Here is a search problem. Which of these 10 films that contain arsenic has an ionisation energy of 4.99 eV to within 0.02 eV? We answer it with SIESTA 5.4.2 at the PBEsol+D3(BJ) level, one candidate after another. Keep in mind that the geometries come from an earlier relaxation with PBE.

From earlier calculations we already know the band gap of every candidate:

```
candidate,crystal structure,film,band gap (eV)
Al3GaAs3P(010),Cm,8.0 Å,1.2
GaIn2SbAs2(010),Imm2,19.6 Å,0.3
Ga3Sb2As(010),Imm2,6.4 Å,0.2
AlInAs2(11-20),R3m,6.3 Å,0.5
MgSnAs2(110),I-42d,8.7 Å,0.9
In5As2P3(11-20),R3m,8.6 Å,1.1
GaInAsP(11-20),R3m,12.4 Å,1.0
B2SbAs(11-20),P3m1,7.1 Å,0.8
Al3Ga2Sb4As(11-20),R3m,8.7 Å,0.8
AlAs(110),zinc blende,8.1 Å,1.1
```

Earlier results for films that contain arsenic show that those with a larger band gap mostly have a higher ionisation energy. We use this to guide the choice.

As a first try we take MgSnAs2(110). The calculated ionisation energy is 5.15 eV.

Too high a result points to a smaller band gap, and B2SbAs(11-20), at 0.8 eV, is calculated next, yielding 5.00 eV.

That matches the target of 4.99 eV, so the search ends with this crystal.